At which biaxial strain in the (010) plane does the volume per atom of W3MoSi7Ge (Pm) reach 13.1 Å³, within 0.1 Å³? Calculations with r2SCAN in VASP answer this. Runs are possible only at the following settings: -3, -2, -1 and 0 %.

First run at 0 %: 13.6 Å³. The value so far is too high. Since stretching a crystal usually gives it more volume, the next run uses -1 %, which gives 13.4 Å³. Not far enough yet. A run further on, at -3 %, yields 12.9 Å³. Taking the last two runs as a straight line, the target falls at about -2.2 %. The closest setting available, -2 %, yields 13.2 Å³. This meets the target within the tolerance. The search ends after four runs.